Calculations with PET-MAD-S 1.6, run in UPET, are used to locate the strain along [010] under uniaxial stress at which the volume per atom of W4Mo3 (Fmm2) comes to 16.041 Å³, with a tolerance of 0.010 Å³. Calculations are available at -2, -1, 0, +1 and +2 % and at no other settings.

A first calculation is made at 0 % and returns 15.892 Å³. With the current result too low, the next step follows from the fact that stretching a crystal usually gives it more volume. That step is +2 %, and its value is 16.039 Å³. That is close enough to the target of 16.041 Å³, so no further run is needed.